**Finding the biaxial strain in its plane that gives GaSe (single layer) a chosen band gap**

For GaSe (single layer), the band gap should reach 1.71 eV, within 0.03 eV. The task is to find the biaxial strain in its plane at which this happens. Each run is a PBE calculation in VASP. The set of possible settings is -0.8, 0, +0.8 and +1.6 %, and no others can be run.

At 0 %, the first run gives 1.80 eV. So far the value is too high. A single run cannot show the direction. The next run is at -0.8 %. It gives 1.98 eV. The last change took the value further from the target. The next setting, +0.8 %, lies in the opposite direction. It gives 1.63 eV. The target of 1.71 eV cannot be met with the available settings. It lies between the results of the neighbours 0 % and +0.8 %. Both results are outside the tolerance. The nearest is +0.8 %, at 1.63 eV. The target would be reached at about +0.42 % on a straight line between them.